This page tracks a search for the share of Sb replaced by Si that brings the lattice parameter c of HgGeSb2 (R3m) to 21.9580 Å within 0.0400 Å, with each run done in VASP at the PBEsol level. Runs are only possible at the following settings: 0, 7.14, 12.5 and 25 %.

The search begins at 0 %, where the value is 21.7453 Å. The first run used the setting at the very end of the range, and its result came out too low. That leaves only the settings on one side of it, so the next run used 7.14 %, which gave 21.9596 Å. At 7.14 % we obtain 21.9596 Å, close enough to 21.9580 Å, and the search stops after two runs. Interpolated between the runs, the setting for exactly 21.9580 Å comes out at about 7.09 %.